The biaxial strain in the (001) plane giving a maximum zone-centre phonon frequency without LO shift of 569 cm⁻¹ ± 2 cm⁻¹ for SnC (zinc blende) is sought. Runs are made with PET-MAD-S 1.6+D3(BJ) in UPET. Runs are possible only at the following settings: -1.5, 0, +1.5 and +3 %.

The first run is made at 0 %. Result: 551 cm⁻¹.
Below target. To learn the direction, +1.5 % is tried next: 543 cm⁻¹.
The last step went the wrong way, so -1.5 %, on the other side, is tried next. It gives 569 cm⁻¹.
This is within the tolerance, and the search ends.

The table below lists each run described above, in the sequence in which it was made.

```
strain (%),"max. phonon at Γ, no LO shift (cm⁻¹)"
0,551
1.5,543
-1.5,569
```